Finding the right biaxial strain in the (001) plane for the mean nearest-neighbour distance of TaNb3N4 (Pmm2)

You wanted to know what biaxial strain in the (001) plane brings the mean nearest-neighbour distance of TaNb3N4 (Pmm2) to 2.2201 Å, give or take 0.0010 Å. I ran PBEsol calculations in VASP to find out. We can run at 0, +1.5, +3 and +4.5 %, but not at anything in between or beyond those.

The first run, at 0 %, gave 2.2109 Å.

Because stretching a crystal usually moves its atoms apart, a value that is too low tells you which side of the range to search. I therefore went to +3 % and got 2.2254 Å.

Drawing a straight line through the last two results gives about +1.9 % for the target. The closest setting I could use was +1.5 %, and there the result was 2.2197 Å.

That falls within the tolerance, so no further runs were needed.

All the runs are set out below in chronological order.

```
strain (%)	mean nearest-neighbour distance (Å)
0	2.2109
3	2.2254
1.5	2.2197
```